Matching a set net spin moment per atom across crystals that contain rhodium

The search covers 13 crystals that contain rhodium. Its aim is a net spin moment per atom of 0.608 μB, within 0.100 μB. Each step is one calculation with PBE+U in VASP 6.6.1. Each candidate has a volume per atom from earlier calculations. These values are collected in the table.

```
candidate,volume per atom (Å³)
Eu2Rh3Sn5 (Cmc2_1),22.5
Sr3MnRhO6 (C2/c),13.9
Ba3MnRhO6 (C2/c),15.6
Gd3Ga2Rh2 (Pbcm),21.8
EuTlRh (Pnma),24.4
EuGaRh2 (P6_3/mmc),18.5
Sr2VRhO6 (Fm-3m),12.0
BaEu2Rh4Ge16 (I4/mmm),20.8
LiCo2Rh3O8 (R3m),10.8
Eu2Rh5Si4 (Fmmm),17.9
EuRh6Ge4 (P-6m2),16.1
Ca3GdRh20Sb6 (R3m),17.6
Eu4MgRh (F-43m),33.9
```

Earlier results for crystals that contain rhodium show a trend. Those with a larger volume per atom mostly have a larger net spin moment per atom. This guides the choice of candidate.

Candidate one is Sr2VRhO6. The calculated value is 0.000 μB.

A result that is too low calls for a larger volume per atom. The candidate Sr3MnRhO6 has 13.9 Å³. It yields 0.000 μB.

The target is higher. Hence EuRh6Ge4 is tried, whose volume per atom is larger at 16.1 Å³. Its value is 0.632 μB.

The calculation for EuRh6Ge4 gives 0.632 μB. That meets the target of 0.608 μB. The search took three runs.